The aim here is to find the thickness of a film with (110) faces at which GaAlAs2 (I-42d) has a minimum direct gap of 1.950 eV, within 0.020 eV. The calculations use HSE06 in the unnamed plane-wave code. Keep in mind that results exist only at 6, 10, 14 and 18 Å.

At 18 Å, the first result is 2.042 eV.

An extreme setting was tried first. The value there is too high. Only one direction is left open. Setting 14 Å is run next. It yields 2.015 eV.

Right direction, too small a step. A run further along, at 6 Å, comes out at 1.071 eV.

Somewhere between 6 Å and 14 Å the target is reached. A run at 10 Å, in that range, gives 1.960 eV.

That result is within the tolerance, which ends the search.